Selection from crystals of three elements by minimum optical phonon frequency

This search looked among 11 crystals of three elements for one with a minimum optical phonon frequency of 46.2 cm⁻¹, within 5.0 cm⁻¹, calculating one candidate after another with LDA in SIESTA. Values of the bulk modulus from earlier calculations are given below for all candidates.

| candidate | structure | bulk modulus (GPa) |
|---|---|---|
| ZnNiPt2 | C2/m | 257.0 |
| Mg3AsP | Pmm2 | 53.1 |
| VIrSi | half-Heusler | 225.5 |
| NbNiPt | Imm2 | 267.3 |
| GaInAs2 | P3m1 | 64.2 |
| FeCoTe2 | P-4m2 | 50.8 |
| Zn2AsBr | R3m | 43.5 |
| WMo3Te8 | Pmm2 | 53.2 |
| LiTaO3 | R3c | 140.2 |
| NaCaP | P-62m | 50.2 |
| Bi2Te2Se | R-3m | 42.6 |

For crystals of three elements, a higher bulk modulus had mostly gone with a higher minimum optical phonon frequency in earlier results, and this was used to decide which candidate to try.

NbNiPt came first and gave a minimum optical phonon frequency of 143.6 cm⁻¹. The result was too high. Next came LiTaO3, with a lower bulk modulus of 140.2 GPa, which gave 146.2 cm⁻¹. With LiTaO3, the result moved away from the target despite its bulk modulus. The rule of thumb did not hold here, and the search went on. Being too high, the result pointed to a lower bulk modulus. Zn2AsBr (43.5 GPa) was calculated next and gave 32.1 cm⁻¹. A linear estimate from the last two results pointed to a bulk modulus of about 55.4 GPa. The nearest remaining candidate was WMo3Te8 (53.2 GPa), which gave 29.9 cm⁻¹. Against the rule of thumb, WMo3Te8 took the result further from the target. The bulk modulus was clearly not the only factor, and the search continued. Being too low, the result pointed to a higher bulk modulus. GaInAs2 (64.2 GPa) was calculated next and gave 45.3 cm⁻¹. Its result matched 46.2 cm⁻¹ within the tolerance, which made it the crystal looked for.